At which share of Mn replaced by Re does Mn2Al (I4/mmm) have a mean nearest-neighbour distance of 2.3959 Å? Tolerance 0.0100 Å. Runs use r2SCAN in VASP. Settings are limited to 0, 25, 50, 75 and 100 %. Other values cannot be run.

Initial setting 25 %. Got 2.4481 Å. Too high. Probe at 75 % to find the direction. It gives 2.5697 Å.

A line through the last two points hits the target near 4 %. Closest option is 0 %. Got 2.3963 Å. That is within the tolerance. We stop here.